At what pressure does the minimum direct gap of GaIn3Se2S2 (P3m1) reach 1.6 eV, within 0.1 eV? Calculations with HSE06@PBE in GPAW answer the question. The geometries used here were relaxed in advance with PBE+D3(BJ). Runs were possible at a fixed set of values, namely 0, 1.5, 3 and 6 GPa.

At 0 GPa, the first calculation yields 1.2 eV. The first run sat at one end of the range of settings, and its result came out too low. That leaves settings on one side only. The next run, at 3 GPa, gives 1.4 eV. By a linear estimate, the target lies near 6.0 GPa. The next run uses the closest setting, 6 GPa. It returns 1.6 eV. It lies within the tolerance of the target. No further run is needed.